Matching a wanted minimum direct gap within crystals that contain sulfur

LDA calculations in GPAW, one candidate at a time, are used to find which of 15 crystals that contain sulfur has a minimum direct gap of 1.19 eV to within 0.20 eV. The crystal structures had been relaxed with r2SCAN before these calculations. Known mean atomic mass of each candidate:

| candidate | structure | mean atomic mass (u) |
|---|---|---|
| ScAl2InS6 | Cm | 40.61 |
| Ge5Te4S | Cm | 90.56 |
| Mg3Cd3Te4S2 | Pm | 82.06 |
| Pb8Se5S3 | P2/m | 134.29 |
| Ge6Te3Se2S | C2/m | 84.05 |
| MgSO4 | Cmcm | 20.06 |
| ZrSnS4 | Imma | 56.36 |
| MgCdHgS3 | P3m1 | 72.25 |
| Zn2BeSe2S | Imm2 | 54.96 |
| MgS | rock salt | 28.18 |
| Y2BeP2S | P-6m2 | 46.81 |
| ZnSO4 | F-43m | 26.91 |
| ZnAlInTe2S2 | C2 | 75.21 |
| CaAlInTe2S2 | C2 | 71.60 |
| GeSnSeS | R3m | 75.59 |

For crystals that contain sulfur, earlier results link mean atomic mass and minimum direct gap: where the mean atomic mass is higher, the minimum direct gap is mostly smaller. This sets the order of the search. Run 1, Pb8Se5S3: 0.21 eV. Too low, so a crystal with a lower mean atomic mass is next: Ge5Te4S (mean atomic mass 90.56 u). It gives 0.70 eV. Drawing a straight line through the last two results gives about 46.83 u for the mean atomic mass. Of those left, Y2BeP2S (46.81 u) is nearest: 1.28 eV. This crystal is the one that was looked for, and the search ends.